The question was at which pressure the change in volume per atom of GeBi2Te2S2 (I-4m2) reaches −6.7 %, within 0.4 %. It was answered by calculations with PBEsol in the unnamed plane-wave code. Calculations are restricted to the settings 2, 4, 6 and 8 GPa, and no others can be run.

First, a run at 6 GPa was made, giving −9.1 %. Too low a value was obtained, and one run does not show which way to go. A second run at 2 GPa gave −3.6 %.

The last two runs, joined by a straight line, reach the target at about 4.3 GPa. The run at 4 GPa, the nearest available setting, gave −6.6 %. This agrees with the target of −6.7 % within the tolerance. In total, three runs were made.